The aim of this search is to find the strain along a shortest lattice vector under uniaxial stress at which the band gap of As4Se3S3 (single layer) reaches 2.931 eV, within 0.005 eV. The question is answered with HSE06 calculations in VASP 6.6.1. The crystal structures were not relaxed with the method used for the properties but, in a preceding step, with PBE. Only the settings -1, 0, +1 and +2 % are available for the runs.

At 0 %, the first run gives a value of 2.863 eV.

The result so far is too low, but with only one point the direction of change is not yet known. A second run at +1 % gives 2.897 eV.

A linear estimate from the last two points puts the target at roughly +2.0 %. The next run is therefore made at +2 %, the nearest available setting, and gives 2.929 eV.

This is close enough to the target to end the search, which took three runs in total.